Among 14 crystals that contain gallium, the aim was to find one with a minimum direct gap of 0.81 eV within 0.08 eV. The minimum direct gap was calculated for one candidate at a time with LDA in Quantum ESPRESSO 7.5. Before the properties were calculated, each structure had been relaxed at the rev-vdW-DF2 level.

The search was guided by the known mean atomic mass of each candidate, given in the table below.

| candidate | structure | mean atomic mass (u) |
|---|---|---|
| AlGa3B2N6 | Amm2 | 28.48 |
| GaGe2SbS5 | P3m1 | 55.23 |
| Ga2Ge2O5 | P-3m1 | 40.52 |
| ScGa2BN4 | P3m1 | 31.41 |
| Ga2PI | R3m | 74.33 |
| Ga2PCl | R3m | 51.47 |
| GaB3P2N2 | P3m1 | 24.01 |
| YGa2BN4 | P3m1 | 36.90 |
| AlGaB2N4 | Pmm2 | 21.79 |
| Ga2PBr | P-6m2 | 62.58 |
| AlGa2BN4 | P3m1 | 29.16 |
| Ga2PBr | R3m | 62.58 |
| GaN | P6_3/mmc | 41.87 |
| Al2GaBN4 | Pmm2 | 23.82 |

Earlier results for crystals that contain gallium had shown a tendency for those with a higher mean atomic mass to have a smaller minimum direct gap, and the search made use of this. The initial candidate, Ga2Ge2O5, gave a minimum direct gap of 0.93 eV. As the last result was too high, the search moved to a higher mean atomic mass and took GaN (41.87 u), giving 1.68 eV. Contrary to the expected trend, GaN gave a value further from the target, which showed that the mean atomic mass was not the sole factor. The search was continued. As the last result was too high, the search moved to a higher mean atomic mass and took Ga2PBr (R3m) (62.58 u), giving 1.40 eV. The result was too high, so a crystal with a higher mean atomic mass was chosen next: Ga2PI, with a mean atomic mass of 74.33 u. It gave 0.86 eV. This matched the target of 0.81 eV within the tolerance, so this crystal was the one being looked for.